## Finding the biaxial strain in the (0001) plane at which Se (P3_121) reaches a target volume per atom

At what biaxial strain in the (0001) plane is the volume per atom of Se (P3_121) equal to 24.4 Å³, within 0.1 Å³? We answer with PBE+D3(BJ) runs in GPAW 26.7.0. Runs are possible only at -0.75, 0, +0.75 and +1.5 %.

The first run, at 0 %, gives 24.2 Å³. With the value too low and given that stretching a crystal usually gives it more volume, the search moves to +0.75 %. Result: 24.5 Å³. This lies within the tolerance, so the search ends after two runs. Between the runs, an interpolation puts exactly 24.4 Å³ at about +0.500 %.